## Screening crystals that contain carbon by mean nearest-neighbour distance

The search covers 10 crystals that contain carbon. The goal is a mean nearest-neighbour distance within 0.0050 Å of 2.1717 Å, computed with PBEsol in Quantum ESPRESSO 7.5 for one candidate after another. The following table gives the mean atomic mass, already known, for each candidate.

| candidate | structure | mean atomic mass (u) |
|---|---|---|
| Si2Ge2PbC | P3m1 | 70.11 |
| HfSnC2 | P-4m2 | 80.31 |
| Ta3VC4 | Pmmm | 80.23 |
| SiSn2C | Cm | 69.38 |
| TaNb2CN2 | P3m1 | 67.80 |
| V3AlC2 | P6_3/mmc | 33.97 |
| Si3SnC4 | P3m1 | 31.38 |
| Ti2VC3 | Immm | 30.45 |
| Ti5CN4 | I4/m | 30.74 |
| Zr3Ti3C2N4 | Pmm2 | 41.44 |

Earlier calculations on crystals that contain carbon show mean atomic masses and mean nearest-neighbour distances rising mostly together: a higher mean atomic mass tends to come with a larger mean nearest-neighbour distance. The search relies on this. Ti5CN4 is calculated first and gives 2.0977 Å. The last result is below the target, so Zr3Ti3C2N4 follows, whose mean atomic mass of 41.44 u is higher. It yields 2.1703 Å. This is the crystal the search was looking for. It took two runs.